This entry follows a search through 15 crystals that contain gallium for a Debye temperature of 420.6 K, within 20.0 K. Each candidate is calculated in turn with PBEsol, using the unnamed code. The table below gives the known mean atomic mass of each candidate.

| candidate | mean atomic mass (u) |
|---|---|
| GaIn6Sb7 (R3) | 115.1 |
| Li3Al2GaO6 (Cm) | 20.0 |
| Ga7In (I4/mmm) | 75.4 |
| Ga3AsN2 (I-4m2) | 52.0 |
| Ga2In5Sb7 (R3m) | 111.8 |
| Ga2In5N7 (R3m) | 58.0 |
| GaIn5Sb6 (P3m1) | 114.5 |
| ScGa3C3 (P6_3/mmc) | 41.5 |
| Ga3In5 (Fmmm) | 97.9 |
| Ba2NbGaO6 (P4/mmm) | 53.3 |
| Ga6SbAsP4 (C222) | 61.6 |
| GaIn5P6 (P3m1) | 69.1 |
| GaIn2AsP2 (Cm) | 72.7 |
| Sc2AlGaN4 (I-4) | 30.3 |
| Li3AlGa2O6 (Cm) | 23.6 |

Among crystals that contain gallium, a higher mean atomic mass has mostly gone with a lower Debye temperature in earlier results, and the search uses that as a guide. A first calculation for Ga6SbAsP4 gives a Debye temperature of 370.8 K. The result is below the target, so the next candidate should have a lower mean atomic mass. Ga3AsN2, with 52.0 u, comes out at 422.9 K. That matches the target of 420.6 K, so the search ends here.